Selecting from indium-doped crystals by substitution energy

Which of 15 indium-doped crystals has a substitution energy within 0.1 eV of 0.9 eV? Candidates are calculated one by one with r2SCAN in the unnamed plane-wave code. Earlier calculations provide the change in volume per atom of all candidates. They are collected in the table below.

```
candidate   crystal structure                      defect  change in volume (%)
VAl3                   I4/mmm  In-doped, cell of 36 atoms                   1.4
MoSiSn                 P3_212  In-doped, cell of 27 atoms                   0.1
ZnHg2Te3                   C2  In-doped, cell of 24 atoms                  -0.5
MgGa2SiN4               I-42m  In-doped, cell of 40 atoms                   1.7
Al                        hcp  In-doped, cell of 48 atoms                   1.3
BeCdGe2As4                I-4  In-doped, cell of 40 atoms                   0.9
ZnAg6Si                  Pmm2  In-doped, cell of 32 atoms                   2.2
Pb5Te3Se2                R-3m  In-doped, cell of 30 atoms                  -1.0
Ca2CuO3                  Immm  In-doped, cell of 30 atoms                   3.4
LiAg2Sn               Heusler  In-doped, cell of 32 atoms                  -0.4
TaMo3N4                 P-3m1  In-doped, cell of 32 atoms                   1.9
AlCo                CsCl type  In-doped, cell of 32 atoms                   2.1
TiNb2MoSi8               C222  In-doped, cell of 24 atoms                   2.8
TiRuO4                   Cmmm  In-doped, cell of 24 atoms                   2.9
TiAl5Ru6                 Cmmm  In-doped, cell of 36 atoms                   1.4
```

For indium-doped crystals, earlier results link a larger change in volume per atom with a higher substitution energy in most cases. Candidates are picked on that basis.

The search starts with In-doped AlCo, which gives 2.3 eV.

Above target. Next is In-doped BeCdGe2As4, chosen for its smaller change in volume per atom (0.9 %), with the result 0.3 eV.

On a linear estimate, the target corresponds to a change in volume per atom of about 1.3 %. Among the candidates not yet tried, In-doped Al is closest with 1.3 %. Its result is 0.9 eV.

This crystal meets the target, which ends the search.